Calculations with Tersoff in LAMMPS 22 Jul 2025 were used to determine the pressure for which Si3Ge7 (R3m) reaches a lattice parameter a of 3.935 Å, within 0.002 Å. Calculations are available only at 0, 0.5, 1 and 2 GPa, so the answer is limited to these settings.

At 0 GPa, the starting point, the result is 3.951 Å. Given that pressure usually shortens the lattice parameters, a value that is too high points toward 0.5 GPa, and the run there gave 3.943 Å. The last two runs, joined by a straight line, suggest roughly 1.00 GPa, and the nearest setting we could use, 1 GPa, yields 3.935 Å. This lies within the tolerance around the target of 3.935 Å, so the search ends after three runs.

All of these runs are collected in the following table in the order in which they were carried out.

| pressure (GPa) | a (Å) |
|---|---|
| 0 | 3.951 |
| 0.5 | 3.943 |
| 1 | 3.935 |